Selection from crystals that contain rubidium by formation energy

Among 10 crystals that contain rubidium, a crystal with a formation energy of -2.0062 eV/atom within 0.1000 eV/atom is sought. The candidates are calculated one after another with PBEsol in VASP. The mean atomic mass is already known for each candidate and is listed in the following table.

```
candidate   structure  mean atomic mass (u)
RbIn            Fd-3m                100.14
RbTlBr4        P2_1/c                101.58
Rb2NaAuO       P4/mmm                 81.38
Rb3TiF6        I4/mmm                 41.83
RbW3            Fm-3m                159.25
RbCdHCO3        P-6m2                 36.98
RbTl6Au4        P-6m2                190.88
CsRb3Cl4        Im-3m                 66.39
RbSn2AsBr2      P-6m2                 92.94
RbNb4O5F       P4/mmm                 50.55
```

The choice of candidates was guided by earlier results for crystals that contain rubidium, according to which those with a higher mean atomic mass mostly show a higher formation energy.

The search is begun with RbNb4O5F, giving -2.4359 eV/atom. To raise the result, a crystal with a higher mean atomic mass is selected: CsRb3Cl4 (66.39 u). Its calculation yields -1.9500 eV/atom. This crystal meets the target within the tolerance and is thus the one being looked for.